### Looking through crystals of four elements for a crystal with a given net spin moment per atom

Using FLEUR with WC, we go through 9 crystals of four elements, one at a time, to find a net spin moment per atom of 0.520 μB within 0.050 μB. The geometries used here come from an earlier relaxation with PBEsol.

For each candidate, the density of states near the Fermi level is known from earlier calculations and appears below.

| candidate | structure | DOS within 0.2 eV of the Fermi level (states/eV per atom) |
|---|---|---|
| FeCo3Ni3Pt | P-4m2 | 1.13 |
| Co3Ni3CuPt | P-4m2 | 1.15 |
| Ba2TaRuO6 | Fm-3m | 0.36 |
| VPdPtSi | Pmc2_1 | 0.83 |
| Ba2TiRuO6 | P4/mmm | 0.40 |
| FeCoPtRh | Pmmm | 1.19 |
| Co4PdPt2Ru | P2/m | 1.30 |
| NiPt2RuSi4 | Pm | 0.35 |
| Fe2CoPtB4 | Pm | 0.51 |

We let earlier results for crystals of four elements guide the choice. In those, the ones with a higher density of states near the Fermi level mostly have a larger net spin moment per atom. The first candidate is NiPt2RuSi4, with a net spin moment per atom of 0.027 μB. Since the result is below the target, we pick a crystal with a higher density of states near the Fermi level, namely VPdPtSi (0.83 states/eV per atom). It gives 0.304 μB. A linear estimate from the last two results points to a density of states near the Fermi level near 1.20 states/eV per atom. Among those left, FeCoPtRh is closest with 1.19 states/eV per atom, and its result is 1.293 μB. Since the result is above the target, we pick a crystal with a lower density of states near the Fermi level, namely FeCo3Ni3Pt (1.13 states/eV per atom). It gives 1.215 μB. This search ends without a hit. The guiding rule, together with the four runs made, suggests a density of states near the Fermi level somewhere from 0.83 states/eV per atom to 1.13 states/eV per atom, yet every candidate left to try sits outside that range. The nearest value came from VPdPtSi, at 0.304 μB.